This search looks for the biaxial strain in the (001) plane at which the density of MnFe4Co3 (Cmm2) comes to 8.049 g/cm³, within 0.020 g/cm³. Each run uses MEAM in LAMMPS 22 Jul 2025. Only the values -1.5, -0.75, 0, +0.75 and +1.5 % can be sampled in the calculations.

The search begins at 0 %, which gives 8.199 g/cm³.

The value so far is too high. We know that stretching a crystal usually lowers its density. The next run therefore used +0.75 %. It gave 8.123 g/cm³.

A straight line through the last two runs reaches the target at about +1.48 %. The nearest available setting is +1.5 %, which gives 8.049 g/cm³.

This meets the target of 8.049 g/cm³ within the tolerance. The search ends.

For reference, every run is listed below in the order it was made.

| strain (%) | density (g/cm³) |
|---|---|
| 0 | 8.199 |
| 0.75 | 8.123 |
| 1.5 | 8.049 |